We want to find, among 12 crystals that contain arsenic, a crystal whose Young's modulus is 109.4 GPa, allowing 2.0 GPa. The Young's modulus is calculated for one candidate after another with r2SCAN+D3(BJ) in GPAW. The table below gives the volume per atom of the candidates, as found in earlier calculations.

| candidate | structure | volume per atom (Å³) |
|---|---|---|
| Al3As2P | P3m1 | 21.8 |
| GaAs | wurtzite | 22.6 |
| LiZnAs | half-Heusler | 16.8 |
| AlBAs2 | R3m | 18.1 |
| AsP | R3m | 18.8 |
| AlAs | wurtzite | 22.6 |
| AlGa2As3 | I-4m2 | 22.6 |
| Al3BAs2P2 | P3m1 | 19.3 |
| AlGaSbAs | Pmm2 | 25.5 |
| AlGaInAs3 | P3m1 | 24.3 |
| AsI3 | R-3 | 38.3 |
| AlIn3As4 | Pmm2 | 26.5 |

For crystals that contain arsenic, earlier results suggest that where the volume per atom is larger, the Young's modulus is mostly lower. That points us toward the next candidate. The first candidate is AlGaSbAs, and its Young's modulus comes out as 98.1 GPa. The value falls short, so we go to AlGaInAs3, whose volume per atom of 24.3 Å³ is smaller. We obtain 96.7 GPa. The result for AlGaInAs3 moved away from the target, against the rule of thumb, so the volume per atom is not all that counts. We continue with the search. We are below the target, so we move to a smaller volume per atom and take Al3As2P (21.8 Å³). The result is 118.9 GPa. That is too high, so we turn to a crystal with a larger volume per atom: AlAs, whose volume per atom is 22.6 Å³. It gives 110.5 GPa. With this crystal the target of 109.4 GPa is met, and the search ends after four runs.